### Target density for TaNbCoRu5 (Immm): search over strain along [100] under uniaxial stress

This search targets a density of 11.942 g/cm³, within 0.010 g/cm³, for TaNbCoRu5 (Immm), varying the strain along [100] under uniaxial stress. All runs use PBE in the unnamed code. Runs can be performed at -3, -1.5, 0, +1.5 and +3 %, and at no other setting.

At −3 %, the first run yields 12.247 g/cm³. It is known that stretching a crystal usually lowers its density. As the value was too high, the search moved to −1.5 %, and the result was 12.173 g/cm³.

A straight line through the last two runs reaches the target at about +3.2 %. The nearest available setting is +3 %, which gives 11.948 g/cm³. This is within the tolerance, and the search was stopped after three runs.

Table of all runs, listed in the order in which they were carried out:

| strain (%) | density (g/cm³) |
|---|---|
| −3 | 12.247 |
| −1.5 | 12.173 |
| 3 | 11.948 |